Tuning the volume per atom of InSbSe (Pm) by share of Se replaced by S

The volume per atom of InSbSe (Pm) is to reach 31.8 Å³, within 0.1 Å³, by a suitable choice of share of Se replaced by S. Calculations with rev-vdW-DF2 in VASP 6.6.1 find it. Only the settings 0, 25, 50, 75 and 100 % can be used for runs.

We begin at 25 % and obtain 32.6 Å³. Too high. A single run does not tell the direction, so we try 75 % as well and get 31.2 Å³. A straight line through the last two runs reaches the target at about 54 %. The nearest available setting is 50 %, which gives 31.8 Å³. This matches 31.8 Å³ within the tolerance, which ends the search.